Aim: find the biaxial strain in the (001) plane at which CuInS2 (I-42d) has a mean nearest-neighbour distance of 2.3737 Å, within 0.0010 Å. The runs use N12-SX in VASP 6.6.1. We can run at 0, +1, +2 and +3 % and at no other settings.

A first calculation at 0 % comes out at 2.3675 Å.

Current result too low. Physically, stretching a crystal usually moves its atoms apart. That points towards +1 %, which returns 2.3732 Å.

This meets the target of 2.3737 Å to within the tolerance, and the search ends.